This section determines the strain along [0001] under uniaxial stress required for K4CdP2 (R-3m) to reach a band gap of 1.565 eV within 0.004 eV. All runs were performed in GPAW 26.7.0 at the HSE06@PBE level. The geometries were taken from an earlier relaxation with LDA. No settings other than 0, +1, +2 and +3 % are accessible in the calculations.

The search was started at +2 %, where a value of 1.599 eV was obtained. Being above the target, this value calls for a second run to show which way to go. At +3 %, 1.565 eV was obtained. The target of 1.565 eV is thereby met within the tolerance, and the search was stopped.